**HfGeO4 (P-42_1m): biaxial strain in the (001) plane needed for a given minimum direct gap**

Looking for the biaxial strain in the (001) plane that gives HfGeO4 (P-42_1m) a minimum direct gap of 2.383 eV (within 0.020 eV). Using PBEsol in VASP. We can compute at -1.2, 0, +1.2 and +2.4 % and at no other settings.

At -1.2 % the value is 2.634 eV. The first run used the setting at one end of the range. Its value was too high. Only settings on one side are left, so 0 % is next. It gives 2.513 eV.

From a straight line through the last two results: about +1.3 %. Nearest setting, +1.2 %, gives 2.388 eV. This meets the target of 2.383 eV. Done after three runs.